Candidates from a set of 11 crystals of space group P3m1 that contain selenium are calculated in turn, with PET-MAD-S 1.6 in UPET, until one has a bulk modulus within 1 GPa of 38 GPa.

Earlier calculations provide the following mean nearest-neighbour distance for the candidates.

| candidate | mean nearest-neighbour distance (Å) |
|---|---|
| Zn4SeS3 | 2.3471 |
| Mg3Cd3Te5Se | 2.7598 |
| Hg4SeS3 | 2.5825 |
| InCuSe2 | 2.4746 |
| GaCuTeSe | 2.4476 |
| GaCuSeS | 2.3010 |
| Cd4SeS3 | 2.5582 |
| ZnHgTeSe | 2.5624 |
| ZnHgSe2 | 2.5314 |
| Mg6TeSe3S2 | 2.5330 |
| Zn5HgTe4Se2 | 2.5749 |

For crystals of space group P3m1 that contain selenium, earlier results indicate that the bulk modulus is mostly lower where the mean nearest-neighbour distance is larger. This serves as a guide.

Starting with Zn5HgTe4Se2, the result is 48 GPa. To bring the value down, a candidate with a larger mean nearest-neighbour distance is taken: Mg3Cd3Te5Se, at 2.7598 Å. The result is 37 GPa. This is the crystal sought. The search ends after two runs.